## W2Mo2Te7Se (Pm): finding the biaxial strain in the (001) plane that gives the wanted volume per atom

Goal: a volume per atom of 23.999 Å³ for W2Mo2Te7Se (Pm), within 0.030 Å³, by adjusting the biaxial strain in the (001) plane. Calculations: PBE+D3(BJ), the unnamed code. The only settings available for runs are -2, -1, 0, +1 and +2 %.

I started at 0 %, which gives 24.092 Å³. The result so far is too high. Since stretching a crystal usually gives it more volume, I moved to -1 %, which gives 23.986 Å³. This meets the target of 23.999 Å³ within the tolerance, and I stopped after two runs.